This search goes through 10 films that contain aluminium to find one with an ionisation energy of 5.007 eV, within 0.090 eV. The ionisation energy is calculated with AM05 in SIESTA, one candidate at a time. The structures used here were relaxed beforehand with a different method, PBEsol. Before we start, let's look at the band gap of each candidate, as found in earlier calculations.

| candidate | crystal structure | film | band gap (eV) |
|---|---|---|---|
| Al2GaIn2As5(11-20) | R3m | 6.2 Å | 0.358 |
| AlGa2In2As5(11-20) | R3m | 4.1 Å | 1.727 |
| Al2O3(11-20) | R3m | 9.0 Å | 3.343 |
| TaAlO4(010) | Pbcn | 16.9 Å | 3.141 |
| AlGaInSb3(100) | Imm2 | 8.9 Å | 0.736 |
| AlWN2(11-20) | P3m1 | 5.9 Å | 0.339 |
| AlP(10-10) | wurtzite | 16.7 Å | 1.741 |
| Al3InO6(0001) | – | 9 Å, In at the surface | 2.268 |
| AlAs(10-10) | wurtzite | 10.4 Å | 1.578 |
| Al2GaP2N(100) | Imm2 | 7.2 Å | 0.656 |

Earlier results for films that contain aluminium show that those with a larger band gap mostly have a higher ionisation energy. We can use this to guide the choice.

1. The first candidate is AlWN2(11-20), and its ionisation energy comes out as 3.718 eV.
2. Because the result is too low, we choose AlP(10-10), whose band gap of 1.741 eV is larger. Its result is 5.447 eV.
3. A straight line through the last two results puts the target at a band gap of about 1.384 eV. Among the crystals left, AlAs(10-10) comes nearest (1.578 eV), and it gives 5.206 eV.
4. Because the result is too high, we choose Al2GaP2N(100), whose band gap of 0.656 eV is smaller. Its result is 5.045 eV.

That value is close enough to the target of 5.007 eV, and this crystal is the one the search was after. It took four runs.